For AlGaB2N4 (Amm2), the question is which strain along [100] under uniaxial stress gives a volume per atom of 8.155 Å³ within 0.008 Å³. Each run is a PBEsol calculation in Quantum ESPRESSO. The entries for this crystal cover -1, 0, +1 and +2 % and no other settings.

At 0 %, the starting point, the result is 8.210 Å³. So far the value is too high. It is known that stretching a crystal usually gives it more volume. Accordingly -1 % is tried next and yields 8.155 Å³. The result lies within the tolerance, and the search stops here.